This example shows how to search for the biaxial strain in the (100) plane that brings the density of SnO2 (rutile) to 6.872 g/cm³, within 0.007 g/cm³. Each run is a rigid-ion Morse calculation in LAMMPS. We are limited to a fixed set of settings here, namely -0.75, 0, +0.75 and +1.5 %, so no other values can be chosen.

Starting at 0 %, we obtain 6.971 g/cm³.

At the moment the value is too high. It helps to recall that stretching a crystal usually lowers its density. Following this, we choose +1.5 %, and the result is 6.874 g/cm³. That is close enough to the target of 6.872 g/cm³, and we can stop.